### On the pressure required for a given density of RbNaO (P4/nmm)

This section seeks the pressure that brings the density of RbNaO (P4/nmm) to 3.53 g/cm³ within 0.04 g/cm³, using a series of PBEsol calculations in Quantum ESPRESSO 7.5. The set of settings at which calculations were possible is limited to 0, 1.5, 3 and 6 GPa.

The search begins at 6 GPa, where the value obtained is 3.80 g/cm³. The value obtained so far is too high. Since pressure raises the density, the next run uses 1.5 GPa, which gives 3.32 g/cm³.

A straight line through the preceding two runs meets the target at approximately 3.5 GPa. Since 3 GPa is the nearest setting available, the calculation is made there, giving 3.51 g/cm³. The result is therefore within the tolerance, and the search concludes.